The aim is to find, among 13 crystals that contain aluminium, a crystal whose minimum direct gap is 4.8 eV within 0.2 eV. We use PBE in GPAW and calculate one candidate at a time. Before these calculations, all structures had been relaxed with PBEsol. Each candidate's mean atomic mass is available in advance, as listed below.

| candidate | mean atomic mass (u) |
|---|---|
| LaYAl2O6 (R32) | 38 |
| AlBiSe3 (R3c) | 95 |
| AlP (wurtzite) | 29 |
| Al3Ga2As3P2 (Cm) | 51 |
| YAlGa2O6 (R3) | 35 |
| BaAl2B2O7 (R32) | 27 |
| Al2Ga2SbAs3 (Amm2) | 67 |
| AlGa4Sb5 (I-4) | 91 |
| GaAlAs2 (R3m) | 62 |
| Al3InSbAs3 (Ima2) | 68 |
| AlGa3B2N6 (Cm) | 28 |
| Al2GaAs3 (P3m1) | 58 |
| AlGa2AsP2 (Cm) | 51 |

Earlier results for crystals that contain aluminium show that those with a higher mean atomic mass mostly have a smaller minimum direct gap. This guides the choice of candidates.

We start with Al2GaAs3, which gives 1.2 eV. We need a higher value, so we choose BaAl2B2O7 with its lower mean atomic mass of 27 u. It gives 4.8 eV. So this is the crystal that matches the target of 4.8 eV, and the search ends.